To find a crystal among 12 crystals of space group Im-3m with an elastic constant C11 of 237.67 GPa to within 10.00 GPa, sequential PET-OMat-S calculations were carried out in UPET.

Earlier calculations had provided the volume per atom for every candidate, as summarised in the following table.

| candidate | volume per atom (Å³) |
|---|---|
| ScZn3Ag4 | 17.41 |
| In7Mo | 24.18 |
| Hf4Pt7Ge6 | 17.05 |
| InMo7 | 16.29 |
| Zr4Ir7Ge6 | 16.43 |
| Ti5W3 | 16.27 |
| Al4Co3Rh | 12.15 |
| Al4RhRu3 | 13.53 |
| NiRu7 | 13.87 |
| Ti4Ni7Ge6 | 13.51 |
| Au7W | 17.81 |
| FeAu7 | 17.51 |

The selection relied on a trend observed earlier for crystals of space group Im-3m: where the volume per atom was larger, the elastic constant C11 was mostly lower.

1. The calculation for ScZn3Ag4, the first candidate, yielded 79.84 GPa.
2. The value lay below the target, and the search moved to a smaller volume per atom. The candidate Al4Co3Rh, with a volume per atom of 12.15 Å³, gave 250.04 GPa.
3. A linear estimate based on the last two results gave a volume per atom of about 12.53 Å³. The candidate Ti4Ni7Ge6, with 13.51 Å³, was closest and resulted in 231.42 GPa.

The result met the target of 237.67 GPa within the tolerance, and this crystal was taken as the one sought.